Looking among crystals of space group C2/m for a given shear modulus

I look among 13 crystals of space group C2/m for one with a shear modulus of 43 GPa, to within 1 GPa. Each candidate is calculated in turn with MACE-MPA-0+D3(BJ) in MACE 0.3.16.

I collect the formation energy of each candidate from earlier calculations in the table below.

```
candidate     formation energy (eV/atom)
In2CuAuO4                         -1.190
HfSn3S8                           -0.820
Zn2GePb2O8                        -1.297
Zr3Se4S2                          -1.453
Sc2Se3                            -1.714
LiBiI4                            -1.048
NaSc2AgO4                         -2.716
Bi2Sb2Te3Se3                      -0.284
Y2Sc3N5                           -1.968
Sr2TaBiO6                         -2.780
TaPb2BiO6                         -1.951
MgZnH4O4                          -1.635
AlInCu2O4                         -1.688
```

I go by a trend from earlier results for crystals of space group C2/m: the ones with a higher formation energy mostly have a lower shear modulus. First candidate: In2CuAuO4. Its shear modulus comes out as 33 GPa. The result is too low. Next is Zr3Se4S2, with a formation energy of -1.453 eV/atom, which is lower. It gives 25 GPa. For Zr3Se4S2 the value went the wrong way despite its formation energy, so the rule of thumb does not hold every time. The search continues. Since the value is too low, I pick AlInCu2O4, whose formation energy is lower at -1.688 eV/atom. Result: 51 GPa. A straight line through the last two results puts the target at a formation energy of about -1.616 eV/atom. Of the candidates left, MgZnH4O4 is nearest (-1.635 eV/atom), and it gives 43 GPa. That is the one. I stop here.